At which biaxial strain in the (0001) plane does the strain normal to the plane of GeS (R3m) reach 1.4 %, within 0.1 %? Calculations with AM05 in SIESTA answer this. Only the values -1.5, -0.75, +0.75 and +1.5 % can be sampled in the calculations.

The search begins at -0.75 %, which gives 0.7 %.

The last value was too low. It is known that a crystal that is stretched in a plane usually gets thinner across it. This points to -1.5 % as the next setting. The run gave 1.4 %. This meets the target of 1.4 % within the tolerance. The search ends.